We look for a crystal among 12 crystals that contain yttrium whose density is 4.679 g/cm³, to within 0.070 g/cm³. Each candidate is calculated in turn with PBE, using VASP. For all candidates, the mean atomic mass is known in advance. The values are as follows.

```
candidate	structure	mean atomic mass (u)
Y6GaInN8	C2/m	52
Y3SbC	Pm-3m	80
YTi4Cu3O12	Im-3	33
YPt2Sn2	I4/mmm	143
YFeO3	cubic perovskite	39
Y2Ni3SbCl	R3m	73
YSc6AlN8	Fm-3m	31
LaYTi2O6	Pm	42
YAlO3	R-3	33
YCd2Ge2	P-3m1	92
YAlInN3	Imm2	45
YZr	WC type	90
```

Among crystals that contain yttrium, a higher mean atomic mass has mostly gone together with a higher density in earlier results. The search uses this as a guide.

1. The search begins with YCd2Ge2. Its calculated density is 6.430 g/cm³.
2. To bring the value down, we go to a lower mean atomic mass. The candidate Y6GaInN8, at 52 u, gives 6.195 g/cm³.
3. The result lies above the target. We therefore move to a lower mean atomic mass and calculate YSc6AlN8 (31 u), which yields 4.471 g/cm³.
4. The result lies below the target. We therefore move to a higher mean atomic mass and calculate YAlO3 (33 u), which yields 4.723 g/cm³.

This crystal is the one sought, and the search ends with four runs in total.